This search looks for the strain along [110] under uniaxial stress that brings the density of MnCo2Pd (P4mm) to 9.048 g/cm³ within 0.005 g/cm³. All runs use PET-OMat-S in UPET. The available settings are 0, +1, +2 and +3 %, and runs at settings in between are not possible.

At +3 %, the first result is 8.949 g/cm³. The value so far is too low. Because stretching a crystal usually lowers its density, the next run uses +2 %, which gives 8.979 g/cm³.

Next, 0 % is chosen as the setting nearest to -0.3 %, where a straight line through the last two runs meets the target. It gives 9.045 g/cm³. With this result inside the tolerance, no further runs are needed.